## Biaxial strain in the (100) plane needed for a target in-plane stress in MgSiO3 (C2/m)

Search over biaxial strain in the (100) plane for MgSiO3 (C2/m). Goal: in-plane stress = 4.48 GPa within 0.90 GPa. Runs: rigid-ion Morse, LAMMPS. Runs are available only at -3, -1.5, +1.5 and +3 %.

The first calculation, at +3 %, gives 8.18 GPa. Value so far is too high. Since more stretching needs more tensile stress, the next setting is -1.5 %, which gives -4.66 GPa. From a linear fit to the last two runs, target near +1.7 %. Closest setting +1.5 % gives 4.29 GPa. The result is close enough to 4.48 GPa. Search ends.

The runs so far are listed below in chronological order.

| strain (%) | in-plane stress (GPa) |
|---|---|
| 3 | 8.18 |
| -1.5 | -4.66 |
| 1.5 | 4.29 |